**The band gap of crystals that contain silver and the search for a specified value**

Which of 15 crystals that contain silver has a band gap of 1.206 eV, to within 0.080 eV? To answer this, candidates are calculated one after another with HSE06@PBE in GPAW 26.7.0. Prior to these calculations, all structures were relaxed with r2SCAN.

As a basis for the selection, the table lists the previously known mean atomic mass of each candidate.

| candidate | mean atomic mass (u) |
|---|---|
| Ag3SBr (R3) | 87.11 |
| SrAg2O2 (I4_1/amd) | 67.07 |
| Ag2PtCl6 (Fm-3m) | 69.28 |
| SrAgSCl (P4/nmm) | 65.75 |
| Ag6AsPS6 (R3) | 67.53 |
| LuAgSeS (I4_1md) | 98.47 |
| Cs2AgAuBr6 (I4/mmm) | 105.01 |
| K2AgSbCl6 (Fm-3m) | 52.05 |
| Ag2GePbO4 (Ama2) | 69.95 |
| Mg2GaAgSe2S2 (Pmn2_1) | 56.03 |
| AgSbS2 (C2/c) | 73.44 |
| ZnAg2SnS4 (I-42m) | 66.01 |
| AgCl (rock salt) | 71.66 |
| Cs2InAgF6 (Fm-3m) | 60.25 |
| AgNbO3 (cubic perovskite) | 49.75 |

For crystals that contain silver, earlier results indicate that the band gap is mostly smaller where the mean atomic mass is higher. This trend is used to choose the next candidate.

Cs2InAgF6 is calculated first. Its band gap is 4.074 eV. Since the result is too high, the search moves to a higher mean atomic mass. The candidate LuAgSeS, whose mean atomic mass is 98.47 u, gives 1.717 eV. This is too high, so a crystal with a higher mean atomic mass is taken next. The choice is Cs2AgAuBr6, with a mean atomic mass of 105.01 u, and it gives 1.256 eV. Accordingly, this is the crystal sought, and the search is concluded.